### Finding the biaxial strain in the (11-20) plane that gives Hf4C3N (R-3m) a chosen in-plane stress

For Hf4C3N (R-3m), the in-plane stress should reach 5.864 GPa, within 1.000 GPa. The task is to find the biaxial strain in the (11-20) plane at which this happens. Each run is a PET-OMat-S calculation in UPET. Results can be computed for -2.4, -1.2, +1.2 and +2.4 %, but not for any other setting.

A first run is made at +2.4 %. It gives 11.662 GPa.

So far the result is too high. Since more stretching needs more tensile stress, the next setting should be +1.2 %. The run with +1.2 % gives 6.111 GPa. The result matches 5.864 GPa within the tolerance. So the search stops after two runs.